**Picking a crystal by its density from among crystals that contain platinum**

Which of 13 crystals that contain platinum has a density of 16.3 g/cm³, within 0.4 g/cm³? I calculated the density with HISS in the unnamed plane-wave code, one candidate at a time. Here is the mean atomic mass of each candidate, known in advance:

| candidate | structure | mean atomic mass (u) |
|---|---|---|
| TiAlPt2 | P4/mmm | 116.25 |
| PtMo | Pmma | 145.52 |
| Au5Pt3 | R-3m | 196.26 |
| PdPt2 | I4/mmm | 165.53 |
| TiPtGe | half-Heusler | 105.19 |
| Cd2Pt | antifluorite | 139.97 |
| AgPt3 | Cu3Au type | 173.28 |
| Cu5Pt3 | R-3m | 112.87 |
| PtMo3 | Pm-3n | 120.73 |
| PdPtSi4 | Fdd2 | 68.97 |
| Al2PtIr | Heusler | 110.32 |
| Ti4Ni3PtGe4 | P-43m | 71.10 |
| Cd8CuPt3 | Pm-3m | 129.01 |

To pick the next candidate, I leaned on a pattern seen in earlier results for crystals that contain platinum: where the mean atomic mass is higher, the density is mostly higher as well.

1. The first candidate is Al2PtIr, and its density comes out as 13.3 g/cm³.
2. Since the value is too low, I chose Cd2Pt, with a mean atomic mass of 139.97 u, which is higher. The result is 10.7 g/cm³.
3. That step with Cd2Pt took me further from the target, which shows that the mean atomic mass is not everything. The search goes on. Since the value is too low, I chose Au5Pt3, with a mean atomic mass of 196.26 u, which is higher. The result is 19.8 g/cm³.
4. The linear estimate from the last two results is a mean atomic mass of about 174.61 u. AgPt3, with 173.28 u, is nearest among those left and gives 18.7 g/cm³.
5. That is too high, so next comes a crystal with a lower mean atomic mass: PtMo, with 145.52 u. It gives 16.4 g/cm³.

This is the crystal I was looking for, and the search ends after five runs.